Among 11 crystals that contain strontium, which one has a transverse speed of sound of 2.77 km/s, within 0.07 km/s? PET-OMAD-S calculations in UPET are run for one candidate at a time. The volume per atom of each candidate is known from earlier calculations. The table lists them.

```
candidate	structure	volume per atom (Å³)
SrGa2Ag3	P6/mmm	20.07
SrLa	P4/mmm	41.32
SrCaPd4P4	Cmmm	16.72
SrScB4C4	P4/m	10.11
SrCa3S4	Pm-3m	23.50
BaSrCa2Sn2	Pmn2_1	35.10
BaSr3S4	Pm-3m	28.11
BaSrLi2P2	Imm2	23.23
SrO	rock salt	16.82
SrGaSiH	P3m1	18.03
BaSrF4	P4/mmm	17.65
```

For crystals that contain strontium, earlier results indicate that the transverse speed of sound is mostly lower where the volume per atom is larger. The search uses this to decide which candidate to try. The first candidate is BaSrLi2P2. Its transverse speed of sound is 2.92 km/s. That is too high. So the next candidate has a larger volume per atom: SrCa3S4, with 23.50 Å³. It gives 3.57 km/s. SrCa3S4 goes against the rule of thumb. Its result is further from the target. The volume per atom alone does not decide. The search continues. Since the result is too high, BaSr3S4 is chosen next for its larger volume per atom of 28.11 Å³, and it gives 2.76 km/s. That matches 2.77 km/s. Search done after three runs.